Which of 17 crystals of space group Pmn2_1 that contain nitrogen has a density of 4.627 g/cm³, within 0.300 g/cm³? The density is calculated with PET-OMAD-S in UPET 0.3.1, one candidate at a time. We already know the mean atomic mass of each candidate. The values are these:

```
candidate,mean atomic mass (u)
Ga2PN,46.11
ZrTiN,51.03
ZrHfN,94.57
TaNb2N3,68.13
ScAlN2,24.99
TiMoN,52.61
TiNbN,51.59
GaAlN2,31.18
In2PN,68.66
B2AsN,27.64
HfMoN,96.15
Al2PN,24.74
Hf2TiNbN4,69.22
B2PN,16.65
HfTiN,80.12
InAlN2,42.45
HfTi3N2,58.35
```

Earlier results for crystals of space group Pmn2_1 that contain nitrogen show that those with a higher mean atomic mass mostly have a higher density. This guides the choice.

First, InAlN2 is calculated. The result is 5.530 g/cm³. To bring the value down, we pick a crystal whose mean atomic mass is lower: GaAlN2, at 31.18 u. The result is 4.739 g/cm³. The search is therefore complete after two runs, and this crystal is the answer.